# Locating the share of In replaced by Ga at which In2SeS (single layer) attains a given band gap

The share of In replaced by Ga at which the band gap of In2SeS (single layer) attains 1.96 eV, within 0.02 eV, was located by means of PBEsol calculations in GPAW. Runs are available at 0, 33.3, 66.7 and 83.3 % and at no other settings.

An initial calculation at 0 % returned 1.78 eV.
The result at the limiting setting was too low, which left a single direction open for the search. The value obtained with 66.7 % was 1.97 eV.
The result is within the tolerance, and no further runs were needed. In total the search took two runs.